## Search over biaxial strain in the (0001) plane for the target volume per atom of GaIn3Te2Se2 (P3m1)

At which biaxial strain in the (0001) plane does the volume per atom of GaIn3Te2Se2 (P3m1) reach 31.3 Å³, within 0.1 Å³? We answer this with PBE+D3(BJ) calculations in Quantum ESPRESSO. The available runs cover 0, +1, +2 and +3 % and no other settings.

At 0 %, the first calculation yields 30.9 Å³. The current result is too low, and stretching a crystal usually gives it more volume. The next run therefore uses +1 % and yields 31.3 Å³. The target of 31.3 Å³ is met within the tolerance, so no further run is needed.